Elastic constant C44 across crystals of space group P4/mmm and the search for a target value

The task is to pick out, from 13 crystals of space group P4/mmm, a crystal whose elastic constant C44 is 72.4 GPa within 4.0 GPa. Each candidate is calculated in turn with PET-OMat-S, using UPET 0.3.1. Earlier calculations give the volume per atom for every candidate, as follows:

```
candidate,volume per atom (Å³)
Ba2VBiO6,15.4
ScAlAs2,20.1
NbAlCo2,12.9
Al5Fe3,12.5
Ga2Co,14.6
TaAl2Co,14.5
Zr2HfTiN4,11.5
Al3CdNi12,11.7
CoRu,12.2
ZrTaSi2,18.2
CsYSn2O6,14.1
Al3GaNi4,12.1
TiNbAl2Cu4,13.9
```

For crystals of space group P4/mmm, earlier results suggest that the volume per atom and the elastic constant C44 mostly move in opposite directions: a larger volume per atom tends to mean a lower elastic constant C44. I chose the candidates with this in mind. The first calculation, for Al3CdNi12, gave 106.5 GPa. Since the result is above the target, I moved to a larger volume per atom and took TiNbAl2Cu4 (13.9 Å³), which gave 83.3 GPa. The linear estimate from the last two results is a volume per atom of about 14.9 Å³. The remaining candidate nearest to that is Ga2Co, at 14.6 Å³, and it gave 48.9 GPa. A linear estimate from the last two results points to a volume per atom of about 14.1 Å³. I took CsYSn2O6, the nearest of those left with 14.1 Å³, and got 74.2 GPa. Since that is close enough to 72.4 GPa, this crystal is the one the search was meant to find, and the search ends after four runs.